I am looking for the share of In replaced by Ga at which the density of ScInN2 (P3m1) comes to 5.208 g/cm³ (within 0.030 g/cm³), using r2SCAN+D3(BJ) in the unnamed code. Runs are possible only at 0, 33.3, 66.7 and 100 %, so the answer has to come from these settings.

I started at 33.3 %, which gives 5.125 g/cm³.

The result lies below the target. To find out which way to go, I added a run at 66.7 %, with a result of 4.912 g/cm³.

The last step went the wrong way, so I went to 0 % on the other side. It gives 5.274 g/cm³.

Neither 0 % nor 33.3 % gives a result within the tolerance, although they are neighbouring settings and the target of 5.208 g/cm³ lies between their results. The nearest I can get is 0 %, with 5.274 g/cm³. By a straight line between the two results, the target would be reached at about 15 %.